For VB2 (P6/mmm), the pressure is varied until the mean nearest-neighbour distance is within 0.0020 Å of 1.8967 Å. The runs use PET-OMAD-S in UPET. No runs can be made at settings other than 0, 5, 10 and 15 GPa.

The initial run is at 10 GPa. It gives 1.8861 Å. The next run uses 0 GPa and gives 1.9072 Å. It was chosen because the value so far is too low and pressure usually brings the atoms closer together.

Fitting a straight line to the last two results puts the target near 5.0 GPa. The run is made at 5 GPa, the nearest available setting, giving 1.8968 Å. This run is within the tolerance. No further settings are tried.